At which pressure does CaAl2 (cubic Laves) attain a mean nearest-neighbour distance of 2.9707 Å, within 0.0020 Å? The question was addressed by a series of vdW-DF-cx calculations in SIESTA. Only the settings 0, 0.5, 1, 1.5 and 2 GPa can be used for the runs.

An initial calculation at 0 GPa resulted in 2.9790 Å. As the result is too high and pressure usually brings the atoms closer together, the search was moved accordingly. With 0.5 GPa, 2.9706 Å was obtained. The required value of 2.9707 Å is reproduced within the tolerance. No further settings were tried.